## Finding the share of Te replaced by Se at which ZnCd3Te3S (Amm2) reaches a target lattice parameter a

The lattice parameter a of ZnCd3Te3S (Amm2) depends on the share of Te replaced by Se. Using HSE06 in VASP, we search for the setting that brings it to 4.3562 Å, within 0.0100 Å. Each run must use one of the following settings: 0, 33.3, 66.7 and 100 %.

The first run, at 0 %, gives 4.4156 Å. An initial value above the target, obtained at the limit of the range, left settings on only one side to try. Next was 66.7 %: 4.2819 Å. A straight line through the last two runs reaches the target at about 30 %. The nearest available setting is 33.3 %, which gives 4.3555 Å. This agrees with the target of 4.3562 Å within the tolerance, which concludes the search after three runs.

The runs described in this section are listed below in chronological order.

| share replaced (%) | a (Å) |
|---|---|
| 0 | 4.4156 |
| 66.7 | 4.2819 |
| 33.3 | 4.3555 |